Using PBE in Quantum ESPRESSO 7.5, we calculate the minimum direct gap of 13 films that contain aluminium one at a time until one reaches 1.396 eV, within 0.090 eV.

From earlier calculations, the mean nearest-neighbour distance of each candidate is already known, and the values are listed below.

```
candidate          crystal structure                     film  mean nearest-neighbour distance (Å)
AlInCu2Se4(11-20)              P-3m1                    3.9 Å                                2.378
AlN(110)                 zinc blende                    6.2 Å                                1.834
TaAlO4(001)                     C2/m                   18.6 Å                                1.876
Sc2AlN3(001)                       –  14 Å, Al at the surface                                2.128
ScAlAs2(11-20)                  R-3m                    3.8 Å                                2.494
AlBiO3(11-20)                    R3c                    8.1 Å                                1.928
AlInO3(100)                     C2/m                    6.4 Å                                1.868
LaAl2BiO6(100)                 I-42m                    8.1 Å                                1.979
YScAlN3(11-20)                  P3m1                    6.4 Å                                2.008
Al2GaInP4(010)                    Cm                    6.0 Å                                2.379
AlInSbAs(11-20)                  R3m                    6.6 Å                                2.570
Al2PN(11-20)                     R3m                    3.4 Å                                1.935
AlIn2N3(100)                  Cmc2_1                   15.4 Å                                1.986
```

To decide which candidate to try, we rely on earlier results for films that contain aluminium, in which those with a larger mean nearest-neighbour distance mostly have a smaller minimum direct gap.

We start with TaAlO4(001) and obtain a minimum direct gap of 3.975 eV. The result is too high, so we pick ScAlAs2(11-20), which has a larger mean nearest-neighbour distance of 2.494 Å. Its calculation gives 1.065 eV. Drawing a straight line through the last two results, we expect the target near a mean nearest-neighbour distance of 2.424 Å. The closest remaining candidate is Al2GaInP4(010) (2.379 Å), which yields 0.607 eV. With Al2GaInP4(010), the value moved away from the target instead of towards it, which shows that the mean nearest-neighbour distance is not the only factor. We continue the search. Since the result is below the target, we turn to a crystal with a smaller mean nearest-neighbour distance, namely Sc2AlN3(001) (2.128 Å). It gives 0.248 eV. The result for Sc2AlN3(001) moved away from the target, against the rule of thumb, so the mean nearest-neighbour distance is not all that counts. The search continues nonetheless. Since the result is below the target, we turn to a crystal with a smaller mean nearest-neighbour distance, namely AlBiO3(11-20) (1.928 Å). It gives 2.879 eV. A straight line through the last two results puts the target at a mean nearest-neighbour distance of about 2.041 Å. Of the candidates left, YScAlN3(11-20) comes nearest with 2.008 Å, and it gives 1.397 eV. We have therefore found the crystal in question and can stop here.